**Biaxial strain in the (100) plane needed to reach a target minimum direct gap in GaCuW2O8 (P2)**

At which biaxial strain in the (100) plane does the minimum direct gap of GaCuW2O8 (P2) reach 0.528 eV, within 0.005 eV? This is answered here by calculations with PBE in CP2K. The crystal structures were relaxed beforehand with PBEsol, a different method from the one used for the values here. Keep in mind that runs exist only for -1.5, -0.75, 0, +0.75 and +1.5 %, so the answer must be one of these settings.

Run one is made at 0 %. It gives 0.562 eV. Since the result is too high and a single run gives no direction, the next calculation is at −0.75 %. The result is 0.589 eV. A straight line through the last two runs reaches the target at about +0.94 %. The nearest available setting is +0.75 %, which gives 0.537 eV. Since the last step helped but fell short, we move further, to +1.5 %, where the value is 0.512 eV. No available setting meets the target. Of the neighbouring settings +0.75 % and +1.5 %, whose results bracket 0.528 eV, neither is close enough, and +0.75 % comes nearest with 0.537 eV. Linear interpolation between them puts the target at about +1.02 %.